Finding the thickness of a film with (100) faces that gives Ca2SnO4 (Pbam) the wanted mean nearest-neighbour distance

What we want is the thickness of a film with (100) faces at which Ca2SnO4 (Pbam) has a mean nearest-neighbour distance of 2.131 Å, give or take 0.001 Å. To find it, we run r2SCAN calculations in the unnamed plane-wave code. The runs available to us cover 5.7, 8.6, 11.5 and 14.3 Å, and nothing in between.

We start at 11.5 Å and get 2.128 Å.
This falls short of the target. One result alone doesn't tell us which way to go, so a second run at 8.6 Å follows and gives 2.123 Å.
Since that was the wrong way, the next setting is 14.3 Å, on the other side, with 2.131 Å.
So we are within the tolerance of the target and can stop here.